Using PBEsol in GPAW, I look for the biaxial strain in the (110) plane at which the mean nearest-neighbour distance of Ta (bcc) equals 2.8286 Å, within 0.0020 Å. For this exercise, runs are possible at 0, +1.5, +3 and +4.5 % only.

I begin with 0 %, which yields 2.8424 Å. My first run already used a setting at one end of the range, and its value came out too high. That leaves only settings on one side, so I try +1.5 % next. It gives 2.8284 Å. This is within the tolerance of the target, so I stop here after two runs.